Which of 13 films that contain zirconium reaches a density of states near the Fermi level of 0.73 states/eV per atom, within 0.03 states/eV per atom? We answer by computing candidates in turn with r2SCAN in VASP. For each candidate, the mean nearest-neighbour distance is known from previous calculations. These values are shown below.

| candidate | crystal structure | film | mean nearest-neighbour distance (Å) |
|---|---|---|---|
| ZrNi(010) | Cmcm | 14.8 Å | 2.628 |
| ZrV2N3(10-10) | P-3m1 | 5.2 Å | 1.903 |
| ZrOs2(10-10) | P6_3/mmc | 9.0 Å | 2.632 |
| ZrHf2CN2(110) | I4mm | 9.1 Å | 2.188 |
| ZrAg(110) | P4/nmm | 9.7 Å | 2.860 |
| ZrMo2N3(010) | Cmc2_1 | 15.0 Å | 2.154 |
| ZrWSi2(010) | Pmc2_1 | 14.9 Å | 2.487 |
| ZrNiP2(100) | P4/nmm | 7.2 Å | 2.376 |
| ZrHf3N4(010) | C2/m | 6.4 Å | 2.163 |
| Zr2Ti2C3N(11-20) | R-3m | 6.3 Å | 2.061 |
| ZrAu2(110) | I4/mmm | 10.0 Å | 2.883 |
| Zr2Ir(101) | I4/mcm | 10.6 Å | 2.691 |
| ZrTi2CN2(110) | I4/mmm | 6.6 Å | 2.097 |

In earlier results for films that contain zirconium, a larger mean nearest-neighbour distance usually accompanies a higher density of states near the Fermi level. Candidates are chosen with this in mind.

1. We start with ZrMo2N3(010), which gives 0.43 states/eV per atom.
2. The result undershoots. A larger mean nearest-neighbour distance should help, so we take ZrWSi2(010) (2.487 Å). It returns 0.53 states/eV per atom.
3. Since the value is below the target, we try Zr2Ir(101), with a larger mean nearest-neighbour distance of 2.691 Å. This gives 1.01 states/eV per atom.
4. A straight line through the last two results puts the target at a mean nearest-neighbour distance of about 2.572 Å. Among the remaining candidates, ZrNi(010) comes nearest, at 2.628 Å. It gives 0.74 states/eV per atom.

With this result inside the tolerance, the search identifies this crystal and stops.